To find the thickness of a film with (001) faces giving ZrTiO4 (P2/c) a band gap of 2.278 eV (tolerance 0.020 eV), a series of PBEsol calculations was carried out in the unnamed plane-wave code. Calculations are available only at 5.1, 7.6, 10.2 and 12.7 Å.

At 5.1 Å, the first calculation gives 2.666 eV. A value above the target from the first run, taken at an end of the range, leaves only one direction open. Next in that direction is 10.2 Å, with a result of 2.325 eV. Continuing in the same direction, the next run at 12.7 Å gives 2.277 eV. This lies within the tolerance, so the search ends here.